Using r2SCAN in VASP, we look for the strain along [0001] under uniaxial stress at which Zr3TaAl2C2 (P3m1) reaches a mean nearest-neighbour distance of 2.440 Å, allowing 0.001 Å either way. The available settings are -1.5, -0.75, 0, +0.75 and +1.5 %, and no others can be run.

Our first run is at 0 %, with a result of 2.433 Å. We know that stretching a crystal usually moves its atoms apart. With the current value too low, that points toward +0.75 %, which comes out at 2.436 Å. A linear estimate from the last two runs gives about +1.75 %. The nearest setting we can use is +1.5 %, and it gives 2.440 Å. With that, the result is inside the tolerance and no further runs are needed.